The goal is to find the pressure at which the volume per atom for InP (zinc blende) comes to 25.715 Å³, within 0.050 Å³. I ran vdW-DF-cx calculations in SIESTA at several settings. Runs are limited to 0, 1, 2 and 3 GPa, and no other settings are available.

At 2 GPa, the first calculation comes out at 25.374 Å³. The current value is too low, and pressure lowers the volume per atom. That makes 0 GPa the sensible next step. It gave 26.113 Å³. From the last two runs, a linear estimate gives about 1.1 GPa. The next run is at 1 GPa, the closest setting available, and it gives 25.724 Å³. This one is inside the tolerance, which ends the search.

All of the runs mentioned so far are collected here, oldest first:

| pressure (GPa) | volume per atom (Å³) |
|---|---|
| 2 | 25.374 |
| 0 | 26.113 |
| 1 | 25.724 |